**Target minimum direct gap within a set of crystals that contain tantalum**

This section searches 11 crystals that contain tantalum for one with a minimum direct gap of 1.78 eV within 0.10 eV. Each candidate's minimum direct gap is calculated in turn with PBE, using CP2K.

Earlier calculations give the following values of mean nearest-neighbour distance for the candidates.

| candidate | structure | mean nearest-neighbour distance (Å) |
|---|---|---|
| YTaO4 | C2/c | 1.9607 |
| Li5TaSe5 | C2/m | 2.5833 |
| Y3TaO7 | Cmme | 2.1436 |
| LaTi2TaO8 | I-4m2 | 1.8965 |
| ScTaO4 | Pmn2_1 | 1.9106 |
| YTaPb2O6 | Pmm2 | 2.0684 |
| ScTaGe2O6 | Fm-3m | 2.1480 |
| K2TaNbO6 | Fm-3m | 2.1719 |
| Ta2Pb4O9 | P-3m1 | 2.1333 |
| TaNbS5 | Pmn2_1 | 2.2678 |
| LuTaO4 | I-4m2 | 2.0082 |

Among crystals that contain tantalum, a larger mean nearest-neighbour distance has mostly gone with a smaller minimum direct gap in earlier results. This trend is used to choose which candidate to try.

1. ScTaO4 is taken first, and its minimum direct gap is 4.20 eV.
2. Since the result is above the target, TaNbS5 is chosen next for its larger mean nearest-neighbour distance of 2.2678 Å. Its result is 0.91 eV.
3. Drawing a straight line through the two latest results gives a mean nearest-neighbour distance of about 2.1733 Å. K2TaNbO6, with 2.1719 Å, is the nearest of those remaining and gives 1.72 eV.

This is the crystal that was sought, and the search ends here.